## Searching crystals of space group Pmm2 for a given band gap

This entry searches 11 crystals of space group Pmm2 for one with a band gap of 2.8 eV, within 0.1 eV. Each candidate is calculated in turn with LDA in SIESTA.

Earlier calculations already give the formation energy for every candidate, as listed here.

<table>
<tr><th>candidate</th><th>formation energy (eV/atom)</th></tr>
<tr><td>Mg3CdTe2SeS</td><td>-0.9218</td></tr>
<tr><td>Ga2In2AsN3</td><td>-0.3294</td></tr>
<tr><td>BaSrZr2O6</td><td>-3.8634</td></tr>
<tr><td>KTiSeO</td><td>-1.7684</td></tr>
<tr><td>BaZr2SnO6</td><td>-3.4005</td></tr>
<tr><td>ZrHfTa2Si4</td><td>-0.3916</td></tr>
<tr><td>Mg2Hg2Te3S</td><td>-0.5716</td></tr>
<tr><td>Nb2O5</td><td>-3.0251</td></tr>
<tr><td>Ta2O5</td><td>-3.2518</td></tr>
<tr><td>Ti3V2MoN6</td><td>-1.8677</td></tr>
<tr><td>V2O5</td><td>-2.5679</td></tr>
</table>

The choice here is guided by earlier results for crystals of space group Pmm2, where a higher formation energy has mostly come with a smaller band gap.

A first calculation for ZrHfTa2Si4 yields a band gap of 0.0 eV. Since the result is below the target, a crystal with a lower formation energy comes next. BaZr2SnO6, at -3.4005 eV/atom, gives 2.8 eV. That is close enough to 2.8 eV, which makes this the crystal the search was after.